At which strain along [11-20] under uniaxial stress does AlAs (wurtzite) have a mean nearest-neighbour distance of 2.4411 Å? A deviation of up to 0.0010 Å is accepted. The search uses PET-MAD-S 1.6 calculations run in UPET. Calculations can be performed at -3.6, -2.4, -1.2 and 0 % and at no other setting.

A first run at 0 % gives 2.4583 Å. Status: the value is too high. Known relation: stretching a crystal usually moves its atoms apart. Next setting: -1.2 %. Result: 2.4492 Å.

Drawing a straight line through the last two runs puts the target at about -2.3 %. The run is made at -2.4 %, as close as possible. It gives 2.4404 Å. The target of 2.4411 Å is met within the tolerance. The search stops here.